Among 11 crystals that contain cadmium, one with a band gap of 2.36 eV within 0.10 eV is sought. SCAN calculations in GPAW treat one candidate at a time. All crystal structures are those relaxed with r2SCAN before the present runs.

The candidates and their mean atomic masses, known in advance:

| candidate | mean atomic mass (u) |
|---|---|
| CaMg2CdS4 (Cm) | 41.17 |
| BaCdAsF (P4/nmm) | 85.92 |
| CdHgTeS (P3m1) | 118.16 |
| ZnCd2Br4F2 (P4/mmm) | 71.98 |
| TiCd (CsCl type) | 80.14 |
| ZnCd3S4 (I-42m) | 66.36 |
| CdTe (wurtzite) | 120.00 |
| CaMg2CdO4 (Cm) | 33.14 |
| CaMg2CdTe4 (Cm) | 88.94 |
| CdCuAgSnSe4 (I-4) | 89.80 |
| CaMg2CdSe4 (Cm) | 64.62 |

The candidates are crystals that contain cadmium. Earlier results for crystals that contain cadmium indicate that a higher mean atomic mass mostly comes with a smaller band gap, and this guides which candidate is tried. First candidate: CaMg2CdTe4, giving 2.16 eV. The next candidate, BaCdAsF, has a lower mean atomic mass of 85.92 u and gives 1.23 eV. BaCdAsF does not follow the rule of thumb, and the mean atomic mass evidently is not all that matters. The search goes on. The next candidate, CaMg2CdSe4, has a lower mean atomic mass of 64.62 u and gives 2.41 eV. This matches the target of 2.36 eV within the tolerance, so the crystal is the one looked for.